This search looks for the pressure at which KLaZrTiO6 (P2/m) has a mean nearest-neighbour distance of 2.108 Å, within 0.001 Å. Each run uses PBE in Quantum ESPRESSO. Runs are available only at 0, 1.5, 3, 4.5 and 6 GPa.

The search starts at 0 GPa. The result is 2.135 Å.

So far the result is too high. Because pressure usually brings the atoms closer together, the search moved to 3 GPa. That run gave 2.121 Å.

A linear estimate from the last two runs puts the target near 5.8 GPa. The closest setting is 6 GPa, which gives 2.108 Å.

This is within the tolerance of the target, so the search stops.